Which of the arsenic-doped crystals that contain phosphorus has the wanted gap between filled and empty levels

Which of 10 arsenic-doped crystals that contain phosphorus has a gap between filled and empty levels of 0.940 eV, within 0.200 eV? We calculate the gap between filled and empty levels for one candidate at a time with PBEsol in GPAW 26.7.0. The table below lists the change in volume per atom of each candidate from earlier calculations.

| candidate | crystal structure | defect | change in volume (%) |
|---|---|---|---|
| CaCd2P2 | P-3m1 | As-doped, cell of 30 atoms | 0.684 |
| CdGeP2 | I-42d | As-doped, cell of 32 atoms | 0.763 |
| ZnGeP2 | I-42d | As-doped, cell of 32 atoms | 0.779 |
| AlP | Imm2 | As-doped, −1% biaxial strain in the (110) plane, cell of 32 atoms | 0.393 |
| BP | zinc blende | As-doped, cell of 32 atoms | 1.030 |
| Zn2PBr | P3m1 | As-doped, cell of 36 atoms | 0.763 |
| AlGa4P5 | R3m | As-doped, cell of 30 atoms | 0.773 |
| Na3AlP2 | Ibam | As-doped, cell of 24 atoms | 1.003 |
| BPO4 | I-4 | As-doped, cell of 30 atoms | 1.702 |
| YPO4 | I4_1/amd | As-doped, cell of 36 atoms | 1.772 |

Earlier results for arsenic-doped crystals that contain phosphorus suggest a rule. Those with a larger change in volume per atom mostly show a larger gap between filled and empty levels, and this steers the choice.

We start with As-doped CdGeP2 and obtain a gap between filled and empty levels of 0.727 eV.

Since the value is below the target, the next choice is As-doped ZnGeP2, whose change in volume per atom is larger at 0.779 %. The result is 1.053 eV.

With this result the target of 0.940 eV is met, and the search among the crystals is complete.